At which strain along [11-20] under uniaxial stress does Ga2In2Se3S (P3m1) attain a minimum direct gap of 1.45 eV (tolerance 0.01 eV)? This is addressed with HSE06 calculations performed in the unnamed code. Crystal structures were relaxed beforehand with PBE+D3(BJ). Calculations are available only at the following settings: -3, -2, -1 and 0 %.

The search starts at 0 %, giving 1.23 eV. With the first result, obtained at the end of the range, lying below the target, the remaining candidates all lie on one side. −2 % follows and yields 1.38 eV. From a straight line through the last two runs, the target lies at about −2.9 %. The run at −3 %, the closest available setting, gives 1.45 eV. With this result inside the tolerance, the search concludes after three runs.